The goal is a strain normal to the plane of −0.8 % for CoPtSiGe (Pm), give or take 0.2 %. The question is what biaxial strain in the (001) plane gets there. We use PET-OMat-S calculations in UPET 0.3.1 to find out. Runs were possible at a fixed set of settings only. These were -1.5, -0.75, +0.75 and +1.5 %.

At −1.5 %, the calculation gives 1.6 %. The search tries +0.75 % next and gets −0.8 %. The reason for this choice is simple. The value was too high, and a crystal that is stretched in a plane usually gets thinner across it. This is close enough to the target of −0.8 %. The search stops after two runs.